**Screening crystals with the zinc-blende structure for a chosen density of states near the Fermi level**

Among 9 crystals with the zinc-blende structure, I looked for one with a density of states near the Fermi level of 0.20 states/eV per atom (within 0.04 states/eV per atom), calculating the candidates one after another with PBEsol in CP2K 2026.2.

Each candidate comes with a known mean atomic mass, listed here.

| candidate | mean atomic mass (u) |
|---|---|
| MoC | 54.0 |
| TaGe | 126.8 |
| GePb | 139.9 |
| GaBi | 139.4 |
| TaC | 96.5 |
| NbS | 62.5 |
| CuO | 39.8 |
| RhTe | 115.3 |
| PtGe | 133.9 |

Since earlier results for crystals with the zinc-blende structure show that a higher mean atomic mass mostly comes with a lower density of states near the Fermi level, that relation is used to decide which candidate to try. The first candidate is NbS, and its density of states near the Fermi level comes out at 1.19 states/eV per atom. Being too high, this calls for a candidate with a mean atomic mass that is higher. GePb, at 139.9 u, gives 0.18 states/eV per atom. This crystal fits the requirement, so no further candidates need to be checked.